## Searching among crystals that contain lanthanum for a chosen minimum direct gap

In this example we have 12 crystals that contain lanthanum and want to find one whose minimum direct gap is 1.6 eV, within 0.1 eV. The minimum direct gap is calculated for one candidate at a time, using PBEsol in VASP.

Before we start, it helps to look at what earlier calculations tell us. The following table gives the volume per atom for each candidate.

| candidate | structure | volume per atom (Å³) |
|---|---|---|
| CaLa2TiO6 | P2_1/c | 13.34 |
| LaLuSc2O6 | P-3m1 | 13.88 |
| LaTaPb2O6 | Fm-3m | 15.79 |
| KLaHf2O6 | Amm2 | 13.64 |
| LaY3Si6N8O6 | Cm | 11.96 |
| LaAlAsP | Pmm2 | 27.96 |
| KLaTiO4 | P4/nmm | 13.97 |
| LaTiAlPbO6 | F-43m | 11.38 |
| La2ZnSnO6 | Fm-3m | 12.78 |
| KLaGeO4 | P4/nmm | 13.54 |
| Ba2LaVO6 | C2/m | 14.95 |
| LaTaSn2O6 | Fm-3m | 15.68 |

Earlier work on crystals that contain lanthanum shows a trend that helps here, since a larger volume per atom tends to come with a smaller minimum direct gap. Following this trend, we can pick the next candidate more sensibly.

Our first choice is LaTiAlPbO6. Its minimum direct gap turns out to be 2.7 eV.

To bring the value down toward the target, we pick a crystal with a larger volume per atom, namely LaTaPb2O6 with 15.79 Å³. It yields 1.6 eV.

Since this result falls within the tolerance, we have found the crystal that matches 1.6 eV, after two runs.